# A search among films with (001) faces for a specified ionisation energy

Which of 12 films with (001) faces has an ionisation energy of 4.872 eV, within 0.100 eV? The ionisation energy is calculated for one candidate at a time with PBEsol in VASP. The mean nearest-neighbour distance of each candidate is known from earlier calculations and is listed below.

```
candidate       crystal structure                    film  mean nearest-neighbour distance (Å)
RhSbS(001)                  P2_13                   9.0 Å                                2.383
YAsO4(001)                 I4_1/a                   5.6 Å                                1.806
Pb4TeSe2S(001)               C2/m                  14.2 Å                                2.849
Sr2PbSe3(001)                   –  9 Å, Sr at the surface                                3.041
SrZrO3(001)                  Pnma                   5.8 Å                                2.082
AgCl(001)                       –  8 Å, Ag at the surface                                2.694
ZrO2(001)                I4_1/amd                  10.7 Å                                2.067
BaO2(001)                  I4/mmm                   6.9 Å                                1.870
MgTi2O5(001)                 Cmcm                  10.0 Å                                1.841
La2SO6(001)                  C2/c                  15.9 Å                                1.855
RbLiF2(001)                  C2/c                  11.6 Å                                2.045
ZnSiO3(001)                  C2/m                  11.0 Å                                1.770
```

The selection is guided by a trend seen in earlier results for films with (001) faces: those with a larger mean nearest-neighbour distance tend to have a lower ionisation energy.

Calculation begins with SrZrO3(001), which gives 5.395 eV. Being too high, the last result points to a larger mean nearest-neighbour distance. RhSbS(001), with 2.383 Å, is calculated next and gives 4.863 eV. With this result inside the tolerance, the crystal is identified and the search stops.